In this exercise, we look for the strain along [001] under uniaxial stress at which VCu3S4 (P-43m) has a band gap of 0.92 eV, to within 0.01 eV. The calculations use LDA in GPAW. The available runs cover 0, +1.2, +2.4 and +3.6 %, and no other settings.

The calculation at +2.4 % comes out at 0.96 eV. The result is too high, but a single run cannot tell us which way to move. A second run at 0 % gives 1.04 eV.

A straight line through the last two runs reaches the target at about +3.6 %. The nearest available setting is +3.6 %, which gives 0.91 eV. That is close enough to the target of 0.92 eV, and we stop after three runs.